## Searching crystals that contain oxygen for a target elastic constant C11

The aim is to find, among 10 crystals that contain oxygen, a crystal whose elastic constant C11 is 169.2 GPa within 7.0 GPa. We use SevenNet-l3i5 in SevenNet and calculate one candidate at a time.

Earlier calculations give the formation energy for every candidate, as listed here.

| candidate | structure | formation energy (eV/atom) |
|---|---|---|
| CsAlSiO4 | P6_3 | -2.7772 |
| Lu3AlO6 | R-3 | -3.5178 |
| Cd2BiSbO6 | R3 | -1.2412 |
| Ba2ZrNbO6 | Fm-3m | -2.9806 |
| Ba2ScZrO6 | Fm-3m | -3.0275 |
| BaSr2Hf3O9 | P4/mmm | -3.3721 |
| Ba3TaPb2O9 | P4/mmm | -2.1728 |
| CsLaBi2O7 | P4/mmm | -1.5393 |
| Mg4Ga2O7 | P6_3/mmc | -2.3080 |
| GeO2 | P4_12_12 | -1.6139 |

Earlier results for crystals that contain oxygen show that those with a higher formation energy mostly have a lower elastic constant C11. This guides the choice of candidates.

The first candidate is GeO2, and its elastic constant C11 comes out as 45.6 GPa.

The result is below the target. Next is CsAlSiO4, with a lower formation energy of -2.7772 eV/atom, which gives 110.6 GPa.

We need a higher value, so we choose BaSr2Hf3O9 with its lower formation energy of -3.3721 eV/atom. It gives 327.6 GPa.

From the last two results, a linear estimate suggests a formation energy of about -2.9379 eV/atom. We take Ba2ZrNbO6, the nearest remaining crystal at -2.9806 eV/atom, and get 282.9 GPa.

The search ends here without a match. Going by the results so far and the rule that guided the search, the crystal we want should have a formation energy between -2.9806 eV/atom and -2.7772 eV/atom, but none of the candidates we have not yet tried falls in that range. The closest result was that of CsAlSiO4, at 110.6 GPa.